A search among point defects in crystals that contain selenium for a given change in volume per atom

The search covers 10 point defects in crystals that contain selenium, with a target change in volume per atom of -1.15 % and a tolerance of 0.20 %. The change in volume per atom of one candidate at a time is calculated with r2SCAN+D3(BJ) in VASP 6.6.1. Values of distance to the site's neighbours for all candidates are available from previous calculations:

```
candidate,crystal structure,defect,mean distance to neighbours (Å)
NbW2MoSe8,P-6m2,12.5% Bi,2.7427
TiSn2Se2S4,P3m1,12.5% Al,2.5066
W5Te4Se2S4,Cm,20% Sb,2.7675
TiSe2,CdI2 type,"Hf-doped, cell of 27 atoms",2.6258
Se,P3_121,"As-doped, cell of 27 atoms",2.4240
Pt4Te3Se5,P3m1,6.67% Bi,2.7370
TiSnSe2S2,P3m1,"As-doped, cell of 24 atoms",2.6711
ZrTiSeS3,P3m1,"Sb-doped, cell of 24 atoms",2.5638
ZrSnSe4,P-3m1,"Ti-doped, cell of 24 atoms",2.6042
SnSeS,P3m1,20% P,2.4285
```

Among point defects in crystals that contain selenium, those with a larger distance to the site's neighbours have mostly had a larger change in volume per atom in earlier results, and the search uses this as a guide.

For Hf-doped TiSe2, the first candidate, the change in volume per atom comes out as 1.85 %. The result is too high. The next candidate, TiSn2Se2S4 with 12.5% Al, has a smaller distance to the site's neighbours (2.5066 Å) and gives -1.42 %. The value lies below the target, so Sb-doped ZrTiSeS3, whose distance to the site's neighbours is larger at 2.5638 Å, is calculated next. It gives 1.13 %. Outcome of the screening: no match. Expected range of distance to the site's neighbours, from the results and the search rule: 2.5066 Å to 2.5638 Å. Untried candidates in that range: none. Closest computed value: -1.42 %, for TiSn2Se2S4 with 12.5% Al.